Among 14 crystals of space group C2/m, the target is a band gap of 4.306 eV to within 0.200 eV. Calculations use SCAN in VASP and treat one candidate at a time. Crystal structures were taken from earlier PBEsol relaxations.

The mean atomic mass of each candidate, known beforehand, is listed here.

<table>
<tr><th>candidate</th><th>mean atomic mass (u)</th></tr>
<tr><td>Fe2SO</td><td>39.9</td></tr>
<tr><td>HfMnSi2Pb2</td><td>117.3</td></tr>
<tr><td>Y2Si2O7</td><td>31.5</td></tr>
<tr><td>Mg2ZnO3</td><td>27.0</td></tr>
<tr><td>YHf</td><td>133.7</td></tr>
<tr><td>Co2PtIr</td><td>126.3</td></tr>
<tr><td>LiNbO3</td><td>29.6</td></tr>
<tr><td>ScGaO3</td><td>32.5</td></tr>
<tr><td>Mg4ZnO5</td><td>24.3</td></tr>
<tr><td>Bi2Sb2Te3Se3</td><td>128.1</td></tr>
<tr><td>ScAlO3</td><td>24.0</td></tr>
<tr><td>ZnGeO3</td><td>37.2</td></tr>
<tr><td>ScInO3</td><td>41.6</td></tr>
<tr><td>Sc3InN4</td><td>38.2</td></tr>
</table>

Among crystals of space group C2/m, a higher mean atomic mass has mostly gone with a smaller band gap in earlier results, and the search uses this as a guide. For Fe2SO, the first candidate, the band gap comes out at 0.000 eV. That is too low, so a crystal with a lower mean atomic mass comes next: ScAlO3, with a mean atomic mass of 24.0 u. It gives 4.831 eV. Joining the last two results by a straight line gives a mean atomic mass of roughly 25.7 u. Among those left, Mg2ZnO3 is nearest at 27.0 u. It yields 3.424 eV. Since the value is below the target, the next candidate has a lower mean atomic mass: Mg4ZnO5 at 24.3 u, giving 4.236 eV. This crystal meets the target of 4.306 eV, and the search stops here.